Which of 9 crystals that contain rubidium has a band gap of 2.10 eV, within 0.20 eV? To find out, I calculated the band gap of the candidates one at a time with PBE0@PBE in GPAW. The calculations used crystal structures that had previously been relaxed with r2SCAN. For all candidates the mean atomic mass was already available, as follows:

```
candidate	mean atomic mass (u)
RbK2Cl3 (Immm)	45
Cs2RbBiF6 (Fm-3m)	67
Rb3Ag3As2 (R-3m)	91
Cs2RbBiCl6 (Fm-3m)	77
CsRbBr2 (P4/mmm)	95
Rb2SnI4BrCl (I4mm)	101
Rb2CO3 (P6_3/mcm)	38
Rb3AuO (Pm-3m)	94
Rb2GePbO4 (C2)	64
```

Among crystals that contain rubidium, a higher mean atomic mass has mostly gone together with a smaller band gap in earlier results, and this guided the search.

The first candidate was Cs2RbBiCl6, for which the band gap came out as 5.66 eV.

The result being too high, the next candidate was Rb2SnI4BrCl, which has a higher mean atomic mass (101 u). It gave 1.97 eV.

The search can stop here, as this crystal matches the target value, 2.10 eV.